## Locating a desired minimum direct gap among crystals that contain aluminium

Which of 13 crystals that contain aluminium comes to a minimum direct gap of 4.262 eV, within 0.200 eV? Calculations with r2SCAN in VASP, made one candidate at a time, answer this.

For each candidate, the formation energy was already available from earlier calculations. These values are as follows.

<table>
<tr><th>candidate</th><th>formation energy (eV/atom)</th></tr>
<tr><td>LaAlO3 (cubic perovskite)</td><td>-3.685</td></tr>
<tr><td>Al4As2PN (Cm)</td><td>-0.655</td></tr>
<tr><td>KAlC2O6 (R-3)</td><td>-2.129</td></tr>
<tr><td>NbAlSn2O6 (Amm2)</td><td>-2.314</td></tr>
<tr><td>Al2GaAs2P (P3m1)</td><td>-0.603</td></tr>
<tr><td>YSc2AlO6 (R3)</td><td>-3.709</td></tr>
<tr><td>CsAlC2O6 (R-3)</td><td>-2.113</td></tr>
<tr><td>Al5GaAs5P (Cm)</td><td>-0.618</td></tr>
<tr><td>AlIn2AsN4 (I-4)</td><td>-0.111</td></tr>
<tr><td>AlIn2AsP2 (Imm2)</td><td>-0.482</td></tr>
<tr><td>Al4InP4N (R3m)</td><td>-0.586</td></tr>
<tr><td>La2ScAlO6 (C2/m)</td><td>-3.766</td></tr>
<tr><td>NaAlGe (half-Heusler)</td><td>-0.117</td></tr>
</table>

The choice was guided by earlier results for crystals that contain aluminium, in which a higher formation energy mostly came with a smaller minimum direct gap. I began with AlIn2AsP2, which gave 1.515 eV. As the result was below the target, the next candidate needed a lower formation energy. NbAlSn2O6, with -2.314 eV/atom, gave 1.845 eV. With the result too low, a lower formation energy was called for, and YSc2AlO6 (-3.709 eV/atom) came next, giving 5.126 eV. A straight line through the last two results put the target at a formation energy of about -3.342 eV/atom. Of the remaining candidates, LaAlO3 came nearest (-3.685 eV/atom) and gave 4.142 eV. With this result inside the tolerance, this crystal is the one sought, found after four runs.